## TaNb2C3 (R32): strain along [0001] under uniaxial stress required for a specified density

For TaNb2C3 (R32), the strain along [0001] under uniaxial stress is varied until the density reaches 9.673 g/cm³ within 0.010 g/cm³. All runs use PET-MAD-S 1.6 in UPET 0.3.1. The set of permitted settings is limited to -1.5, 0, +1.5 and +3 %.

The search starts at 0 %, where the result is 9.573 g/cm³. It is known that stretching a crystal usually lowers its density. As the value so far is too low, -1.5 % is the appropriate next setting. It yields 9.668 g/cm³. This is within the tolerance of the target, and the search ends after two runs.